Runs with SevenNet-l3i5+D3(BJ) in SevenNet determine at which biaxial strain in the (10-10) plane the density of Ta2Zn4O9 (P-3c1) comes to 7.464 g/cm³, within 0.010 g/cm³. Calculations can be run at 0, +1, +2 and +3 % only.

Starting at 0 % gives 7.611 g/cm³.

The current value is too high. It is known that stretching a crystal usually lowers its density. The next setting is therefore +1 %, giving 7.535 g/cm³.

By a straight line through the last two runs, the target lies near +1.9 %. At +2 %, the nearest available setting, the result is 7.458 g/cm³.

The result is within the tolerance, and the search stops.